### Crystals that contain rhenium screened by formation energy

The question is which of 14 crystals that contain rhenium reaches a formation energy of −0.7369 eV/atom to within 0.0300 eV/atom. Candidates are calculated one after another with PBE+D3(BJ) in VASP.

The candidates and their volume per atom, as obtained in earlier calculations, are set out below.

```
candidate	structure	volume per atom (Å³)
TaReW2S8	Pmm2	17.3
Re2WSnTe8	Pm	25.4
ReW2MoS8	Cm	17.3
TaReW2S8	P-6m2	17.7
HfReSeS3	P3m1	19.9
ReMo3Te4S4	Pm	20.4
ReWTeSe3	Imm2	21.1
Re2TeSe3	P-3m1	20.2
ReSeS	P-3m1	18.0
ReSeS	Imm2	18.6
VReTeS3	Pmn2_1	18.3
ReTeS	P-6m2	20.2
Ti2ReWS8	P3m1	17.7
Re4TeSe5S2	P3m1	18.9
```

Among crystals that contain rhenium, earlier calculations indicate that a larger volume per atom usually goes with a higher formation energy, and the search is guided accordingly.

Candidate 1: Re2WSnTe8. Result: 0.0783 eV/atom. Too high. Moving to a smaller volume per atom, the search takes ReMo3Te4S4, whose volume per atom is 20.4 Å³, and obtains −0.5031 eV/atom. A straight line through the last two results puts the target at a volume per atom of about 18.4 Å³. Of the remaining candidates, VReTeS3 (18.3 Å³) comes nearest, and it gives −0.7211 eV/atom. This crystal meets the target of −0.7369 eV/atom, which concludes the search after three runs.